# A crystal with a given formation energy among crystals that contain tin

Which of 14 crystals that contain tin has a formation energy of -0.48 eV/atom, within 0.05 eV/atom? The formation energy is calculated with r2SCAN+D3(BJ) in GPAW, one candidate at a time.

Before the search, the mean nearest-neighbour distance of each candidate is known from previous calculations, as listed below.

\begin{tabular}{lrr}
\hline
candidate & structure & mean nearest-neighbour distance (Å) \\
\hline
ZrSnS4 & P2/m & 2.552 \\
MgSnTeSe & P-6m2 & 2.726 \\
VSnSe4 & P2/m & 2.563 \\
SnS2 & CdI2 type & 2.568 \\
MgSn5O6 & P4mm & 2.149 \\
TaSnS4 & P-6m2 & 2.530 \\
ZrSn3S8 & P-3m1 & 2.569 \\
ZrSnSe2S2 & Cm & 2.598 \\
Sn2TeSe2S & Pm & 2.683 \\
SnTeSe & P-3m1 & 2.862 \\
SnF4 & I4/mmm & 1.941 \\
TiSnSe3S & P3m1 & 2.586 \\
GeSn2Se6 & C2/m & 2.628 \\
VSnSe2S2 & P3m1 & 2.519 \\
\hline
\end{tabular}

For crystals that contain tin, earlier results link mean nearest-neighbour distance and formation energy: where the mean nearest-neighbour distance is larger, the formation energy is mostly higher. This trend guides the choice.

We start with VSnSe4 and obtain -0.57 eV/atom. Below the target: the next choice is ZrSnSe2S2, with a larger mean nearest-neighbour distance of 2.598 Å, giving -1.07 eV/atom. For ZrSnSe2S2, the result lies further from the target than before. This shows that the mean nearest-neighbour distance does not determine everything. Being below the target, this points to a crystal with a larger mean nearest-neighbour distance, and SnTeSe, at 2.862 Å, yields -0.12 eV/atom. From a straight line through the two latest results, the target lies at a mean nearest-neighbour distance of roughly 2.762 Å. We take MgSnTeSe, with 2.726 Å, and obtain -0.47 eV/atom. This crystal is the one sought, and the search ends.